This study searches for the share of In replaced by Al that brings the lattice parameter a of In2AsP (R3m) to 7.4187 Å, to within 0.0300 Å, using PBE calculations in VASP 6.6.1. Runs can be performed at 0, 25, 50, 75 and 100 %, and at no settings in between.

The first run, at 25 %, gives 7.2826 Å. The result falls short of the target, and one run is not enough to tell which way to go. At 50 %, the second run yields 7.1486 Å. Turning back past the earlier setting, the next run at 0 % yields 7.4316 Å, as the previous step moved away from the target. The value is close enough to the target, and the search ends after three runs. By interpolation between the results, a value of exactly 7.4187 Å corresponds to about 2.2 %.